The question here is at which biaxial strain in the (0001) plane the minimum direct gap of Ba2LaTaO6 (R-3) reaches 5.391 eV, within 0.030 eV, and we answer it with HSE06@PBE calculations in GPAW. Structure relaxation was done separately with PBE before the calculations shown here. The settings open to us are 0, +1.5, +3 and +4.5 %, and no runs are possible in between.

The first run, at 0 %, gives 5.551 eV. Since the extreme setting we began with gave a value that was too high, the search could only proceed in one direction. Running +1.5 % next gave 5.386 eV. With that, the result sits within the tolerance of the target, and the search closes after two runs. If we interpolate between the runs, the value would be exactly 5.391 eV at roughly +1.45 %.